Using r2SCAN+D4 in VASP 6.6.1, we search for the biaxial strain in its plane at which InSe (single layer) has a mean nearest-neighbour distance of 2.651 Å, to within 0.001 Å. Calculations are available only at -0.5, 0, +0.5 and +1 %.

We begin at 0 %, which gives 2.646 Å. The value so far is too low. Since stretching a crystal usually moves its atoms apart, the next run used +1 %, which gave 2.656 Å.

From the last two runs, a linear estimate puts the target at about +0.50 %. The closest available setting is +0.5 %, which gives 2.651 Å. This result lies within the tolerance, which ends the search after three runs.